**Tuning the mean nearest-neighbour distance of Si11Ge3 (Imm2) by pressure**

The question is at which pressure the mean nearest-neighbour distance of Si11Ge3 (Imm2) reaches 2.367 Å, within 0.002 Å. We answer it with r2SCAN+rVV10 calculations in VASP. For this question, the choice is limited to 0, 1.5, 3 and 6 GPa, since those are the only settings at which runs are possible.

We start at 3 GPa. This gives 2.343 Å. At this point the result is too low. It is known that pressure usually brings the atoms closer together. Following that, the next run uses 0 GPa, and the value there is 2.367 Å. This run, at 0 GPa, gives 2.367 Å and meets the target. We stop here after two runs.